Question: which of 11 crystals with the wurtzite structure has a band gap of 2.78 eV, within 0.20 eV? The band gap is calculated with HSEsol in VASP 6.6.1, one candidate at a time. Relaxation of the structures was done first, with PBE.

The table lists the known mean atomic mass of each candidate.

```
candidate,mean atomic mass (u)
GaN,41.87
BN,12.41
CdSb,117.09
BP,20.89
BeTe,68.31
AgTe,117.73
CuH,32.28
AlN,20.49
CuBr,71.72
InSb,118.29
ZnSe,72.18
```

Guide: among crystals with the wurtzite structure, earlier results link a higher mean atomic mass with a smaller band gap in most cases.

The first candidate is AlN. Its band gap comes out as 5.33 eV.

The value exceeds the target, so the choice moves to a higher mean atomic mass. CuBr (71.72 u) gives 2.04 eV.

A straight line through the last two results puts the target at a mean atomic mass of about 60.20 u. Of those left, BeTe (68.31 u) is nearest and gives 2.88 eV.

This matches the target of 2.78 eV, so this crystal is the one sought. The search ends after three runs.